The goal is a mean nearest-neighbour distance of 2.50 Å, within 0.04 Å, among 13 crystals of space group Cm. Each candidate is calculated in turn, using r2SCAN in VASP 6.6.1. For guidance, the known mean atomic mass of every candidate is listed here.

| candidate | mean atomic mass (u) |
|---|---|
| ZrHfN2O | 62.7 |
| LaLu3Y2O9 | 65.7 |
| InB2Bi2As | 104.9 |
| SiSn7 | 107.4 |
| SiC3 | 16.0 |
| In5Ag4AuSn2 | 120.0 |
| MgCd2O3 | 49.5 |
| SiGe4C5 | 37.9 |
| CsGeBrCl2 | 71.3 |
| Si3Ge4C | 48.3 |
| ScAl2B5P8 | 25.0 |
| Al2AsP | 40.0 |
| Ag2HgSiTeSe2O | 93.2 |

Among crystals of space group Cm, a higher mean atomic mass has mostly gone with a larger mean nearest-neighbour distance in earlier results, and the search uses this as a guide. A first run on CsGeBrCl2 yields 2.70 Å. Above target, so we choose a lower mean atomic mass. MgCd2O3 (49.5 u) gives 2.06 Å. A linear estimate based on the last two results gives a mean atomic mass of about 64.5 u. Of the remaining crystals, LaLu3Y2O9 is closest at 65.7 u, and its result is 2.23 Å. In short, no crystal was found for the target of 2.50 Å after three runs. Judging by the results and the search rule, the mean atomic mass should lie between 65.7 u and 71.3 u, and no candidate left untried lies there. The closest so far is CsGeBrCl2's 2.70 Å.